Calculations with PBEsol in VASP are used to find the strain along [001] under uniaxial stress at which the volume per atom of Al4CuAu (I422) comes to 15.79 Å³, within 0.01 Å³. Calculations can be run only at the settings -1, 0, +1 and +2 %, so the answer has to be taken from among these values.

Starting at 0 %, the calculation gives 15.87 Å³. Here the value is too high, and stretching a crystal usually gives it more volume. This points to −1 % as the next setting, which yields 15.79 Å³. This is within the tolerance of the target, so the search ends after two runs.